# Finding the pressure that gives InP (CsCl type) a target density

This search asks which pressure gives InP (CsCl type) a density of 5.98 g/cm³, within 0.02 g/cm³. The calculations are done with PBE in the unnamed code. Runs can be done at -2, -1, 0, 0.3, 0.7, 1.5, 3, 5, 7.5 and 10 GPa, but not at any setting in between or beyond.

Our starting point is 5 GPa, which gives 6.31 g/cm³.

The current result is too high. Given that pressure raises the density, the setting 0.3 GPa is the sensible next step, and it yields 5.93 g/cm³.

From a straight line through the two latest results, the target should be reached at about 0.92 GPa. Running at 0.7 GPa, the nearest option, gives 5.97 g/cm³.

That meets the target of 5.98 g/cm³. The search is complete after three runs.